Among 13 crystals of space group P-4m2, we look for one with a volume per atom of 12.794 Å³, within 0.700 Å³. Each candidate is calculated in turn with PW91 in SIESTA.

The mean atomic mass of each candidate is already known and listed below.

| candidate | mean atomic mass (u) |
|---|---|
| KYCdN2 | 53.7 |
| GaInP2 | 61.6 |
| AlInP2 | 50.9 |
| B2AsN | 27.6 |
| CsYCdN2 | 72.4 |
| Ga2AsP | 61.3 |
| In2AsP | 83.9 |
| HfPbO4 | 74.9 |
| B2PN | 16.7 |
| B2SbN | 39.3 |
| InAuP2 | 93.4 |
| HfTiO4 | 48.4 |
| Cs2Sn2Br3Cl3 | 84.9 |

Within crystals of space group P-4m2, earlier results link a higher mean atomic mass to a larger volume per atom in most cases. This points the search to the next candidate.

The first candidate is B2AsN, with a volume per atom of 9.761 Å³. The last value is too low. A higher mean atomic mass points to B2SbN, at 39.3 u, which gives 12.287 Å³. Its value matches the target of 12.794 Å³ within the tolerance, so this is the crystal the search looked for.